I searched for the biaxial strain in the (0001) plane that gives AlN (wurtzite) an in-plane stress of 1.48 GPa, accepting a deviation of 0.40 GPa. All runs used MEAM with LAMMPS. The available settings are limited to -1, -0.5, +0.5 and +1 %, so the answer has to be taken from among these.

At +1 %, the calculation gives 3.38 GPa.

At this point the result is too high. It is known that more stretching needs more tensile stress, so the search moves to +0.5 %. This gives 1.75 GPa.

This agrees with 1.48 GPa within the tolerance, so no further runs are needed.